Objective: a minimum direct gap of 1.44 eV ± 0.01 eV for Mo4SeS7 (P3m1), reached by adjusting the biaxial strain in the (0001) plane. Method: r2SCAN, run in VASP. Prior to these calculations, all structures had been relaxed with PBE+D3(BJ). No settings other than -1.5, -1, -0.5 and 0 % can be run.

The initial calculation is made at 0 % and returns 1.36 eV. Setting -0.5 % was chosen next. The first run, at the end of the available range, had given a value below the target, which leaves only settings on one side. The run with -0.5 % gives 1.43 eV. This is within tolerance of the target, and the search ends.